The lattice parameter a of SiO2 (P6_3/mmc) should come to 5.42 Å, within 0.02 Å. The question is which share of Si replaced by Ge achieves this. Runs with PBEsol in VASP are used to find out. Only 0, 25, 50, 75 and 100 % can be used. Other settings are not available for runs.

The first run is at 100 %. It gives 5.61 Å. No setting lies past the one used first. That first value was too high. The search can therefore move in one direction only. It moves to 50 %, which gives 5.43 Å. The target is met. The search ends here, after two runs.